The aim is a crystal with a band gap of 5.24 eV, within 0.20 eV, chosen from 8 crystals that contain silicon. Candidates are calculated one by one with PW91 in VASP. Before these calculations, the structures had been relaxed with another method, namely PBEsol.

The following table gives the mean atomic mass of the candidates, which is known beforehand.

| candidate | mean atomic mass (u) |
|---|---|
| SiO2 (rutile) | 20.03 |
| LiFe6SiGe3 (R3m) | 53.45 |
| Si7Sn3 (R3m) | 55.27 |
| TaWSi4 (Cmmm) | 79.52 |
| Mo2Si2CN (Cmmm) | 45.68 |
| Si3Ge7 (Imm2) | 59.27 |
| SiGeO4 (C222_1) | 27.45 |
| ZrSiGe2O8 (P1) | 32.71 |

Within crystals that contain silicon, earlier results point to a trend: the mean atomic mass and the band gap mostly move in opposite directions. I choose the next candidate with this in mind.

My first choice is Si7Sn3, with a result of 0.00 eV. The result is too low. The next candidate should have a lower mean atomic mass, so I take SiO2, with 20.03 u, and obtain 5.20 eV. That is within the tolerance, so this is the crystal I was looking for.